At which strain along [110] under uniaxial stress does the uniaxial stress of SrHfO3 (I4/mcm) reach -2.2 GPa, within 0.4 GPa? I answer this question with HSE06 calculations in VASP. For this question, I am limited to -1.5, -0.75, +0.75 and +1.5 %.

A run at -1.5 % comes first, and it yields -4.4 GPa. My result is too low at this point. Since more stretching needs more tensile stress, the next setting should be -0.75 %. It gives -2.2 GPa. That meets the tolerance, and the search is complete.